Searching among crystals of space group R-3m for a crystal with a chosen maximum zone-centre phonon frequency without LO shift

Which of 9 crystals of space group R-3m has a maximum zone-centre phonon frequency without LO shift of 255 cm⁻¹, to within 30 cm⁻¹? The maximum zone-centre phonon frequency without LO shift is calculated for one candidate after another with PET-OMat-S+D3(BJ) in UPET. Earlier calculations already provide mean nearest-neighbour distance for all candidates, summarised in this table.

| candidate | mean nearest-neighbour distance (Å) |
|---|---|
| K2BrCl | 3.18 |
| MgGeN2 | 2.08 |
| Ti3Si3N8 | 1.91 |
| MnBi2Te2Se2 | 2.87 |
| MgSc2Se4 | 2.54 |
| ZnSiN2 | 1.99 |
| P2Se3 | 2.55 |
| BaNb2P2O11 | 1.74 |
| Sc4C3 | 2.18 |

For crystals of space group R-3m, earlier results indicate that maximum zone-centre phonon frequency without LO shift mostly falls where mean nearest-neighbour distance is larger. The search uses this to pick candidates. The first candidate is Sc4C3, with a maximum zone-centre phonon frequency without LO shift of 601 cm⁻¹. Too high. Next is P2Se3, whose mean nearest-neighbour distance of 2.55 Å is larger, with a result of 355 cm⁻¹. Since the result is above the target, MnBi2Te2Se2 is chosen next for its larger mean nearest-neighbour distance of 2.87 Å. Its result is 162 cm⁻¹. After three runs, the search has not found the wanted crystal. The results so far, together with the rule that guided the search, place its mean nearest-neighbour distance between 2.55 Å and 2.87 Å, yet none of the untried candidates falls in that range. The closest result came from MnBi2Te2Se2, with 162 cm⁻¹.